Our task is to find the share of Ga replaced by Al that brings the lattice parameter b of LiGaO2 (Pna2_1) to 6.3022 Å, within 0.0050 Å. Each trial is a calculation with r2SCAN, run in VASP. Only a fixed set of settings can be run: 0, 25, 50, 75 and 100 %.

The search begins at 0 %, and this run gives 6.3548 Å. The first setting tried was the outermost one available. The value it produced was too high. Only one direction is left open. The next run uses 50 % and returns 6.3010 Å. This meets the target of 6.3022 Å within the tolerance. The search took two runs.